This search aimed to find the biaxial strain in the (001) plane that brings the density of LiCu4BiO4 (C2) to 6.834 g/cm³, within 0.006 g/cm³. All runs used PBEsol in VASP. Only the settings -1.5, -1, -0.5 and 0 % were available for the runs.

A first run was made at -1 % and gave 6.792 g/cm³. Because stretching a crystal usually lowers its density and the last result was too low, the next setting followed directly: -1.5 %. Its run gave 6.831 g/cm³. With that, the target was met and the search was closed.